Search log for Hf3Ga2W3 (R32): which biaxial strain in the (0001) plane gives a density of 14.335 g/cm³, with a tolerance of 0.006 g/cm³? Each point is a PET-OMat-S calculation in UPET. Available settings for the runs: 0, +0.5, +1 and +1.5 %, and no others.

The search starts at 0 %, which gives 14.362 g/cm³.

Because stretching a crystal usually lowers its density, a value that is too high means stepping toward +0.5 %. Result: 14.333 g/cm³.

This meets the tolerance. Search finished.